The aim is to find the pressure that gives MgBe2N2 (P-3m1) a band gap of 5.70 eV, within 0.01 eV. This is worked out with a series of calculations using G0W0@PBEsol in VASP. These calculations start from structures that had already been relaxed with another method, PBEsol. The choice is limited to the settings that can actually be calculated, namely 0, 1.5, 3 and 4.5 GPa.

A first calculation at 0 GPa yields 5.64 eV. The opening run sat at one end of the range of settings, and its value was too low. With only one direction left to explore, we move to 1.5 GPa, which produces 5.67 eV. A straight line through the last two runs reaches the target at about 3.0 GPa. The nearest available setting is 3 GPa, which gives 5.70 eV. This meets the target of 5.70 eV within the tolerance, so no further runs are needed. In all, the search took three runs.